Calculations with PBEsol in VASP are used to determine the share of In replaced by Ag at which the volume per atom of GaInS2 (I4/mcm) equals 21.31 Å³, within 0.10 Å³. Runs can be performed at 0, 25, 50, 75 and 100 %, and at no other setting.

The search starts at 75 %, with a result of 20.18 Å³.
Being too low, and with the direction not yet known from one run, the result calls for a second run at 50 %. This gives 21.25 Å³.
The result agrees with the target of 21.31 Å³ within the tolerance, so no further runs were made.